The target is a mean nearest-neighbour distance of 2.34 Å within 0.03 Å. Candidates are 11 crystals of space group Pm, calculated successively with MACE-MPA-0+D3(BJ) in MACE 0.3.16. Known values of mean atomic mass for all candidates are given below.

| candidate | mean atomic mass (u) |
|---|---|
| In7BAs2P6 | 71.9 |
| W2Mo2SeS7 | 71.9 |
| Si2Ge3SnN8 | 36.1 |
| MgZnO2 | 30.4 |
| Zr2Si2GeSnN8 | 38.7 |
| ZrPtSe2S2 | 84.7 |
| Al7Ga2InP10 | 37.6 |
| ScBiSb2Te6 | 126.3 |
| GaIn5As2P4 | 76.5 |
| ZrHfS6 | 57.8 |
| Al5Ga2InTe3Se5 | 72.9 |

Guided by earlier results, in which crystals of space group Pm with a higher mean atomic mass mostly show a larger mean nearest-neighbour distance, the search proceeds accordingly.

We start with GaIn5As2P4, whose mean nearest-neighbour distance comes out as 2.51 Å.

The value is too high. In7BAs2P6, with a lower mean atomic mass (71.9 u), gives 2.43 Å.

The result exceeds the target. Next is ZrHfS6, with a lower mean atomic mass of 57.8 u, which yields 2.34 Å.

This crystal fulfils the requirement, and the search is complete after three runs.